**Search among sheets that contain tin for a crystal with a specified minimum direct gap**

Among 9 sheets that contain tin, the aim was to find one with a minimum direct gap of 0.39 eV within 0.09 eV. The minimum direct gap was calculated for one candidate at a time with rev-vdW-DF2 in VASP.

Earlier calculations had given the mean nearest-neighbour distance of every candidate. These values are collected in the following table.

```
candidate	form	mean nearest-neighbour distance (Å)
SnSO4	2 layers	1.61
GeSnS2	3 layers	2.51
Ge2Sn2TeSe3	2 layers	2.71
CdSnP2S6	3 layers	2.20
ZnSnS2	3 layers	2.44
Pt2SnS6	single layer	2.42
SnPbBr4	single layer	3.02
PtSn2Se5S	2 layers	2.58
SnBiSbTe4	2 layers	3.10
```

For sheets that contain tin, previous results indicated that a larger mean nearest-neighbour distance was mostly accompanied by a smaller minimum direct gap. This trend was used to choose the next candidate.

The search began with SnSO4, which gave 3.86 eV.

Since the value exceeded the target, the next candidate had a larger mean nearest-neighbour distance. This was SnPbBr4 (3.02 Å), which gave 2.70 eV.

The value was above the target. A crystal with a larger mean nearest-neighbour distance, SnBiSbTe4 at 3.10 Å, was calculated next and yielded 0.44 eV.

With this result, the crystal that was looked for had been found.